For YScIn2N4 (Fmmm), we search for the strain along [010] under uniaxial stress that gives a minimum direct gap of 1.333 eV, with a tolerance of 0.004 eV. The calculations use PBE in Quantum ESPRESSO. Calculations are limited to this set: -1.5, 0, +1.5 and +3 %.

At 0 %, our first calculation gives 1.322 eV. We are below the target and do not yet know which way to go, so we also run at +3 %. That gives 1.223 eV. Wrong direction. The next setting, -1.5 %, lies on the other side and gives 1.333 eV. That is close enough to 1.333 eV, and the search ends after three runs.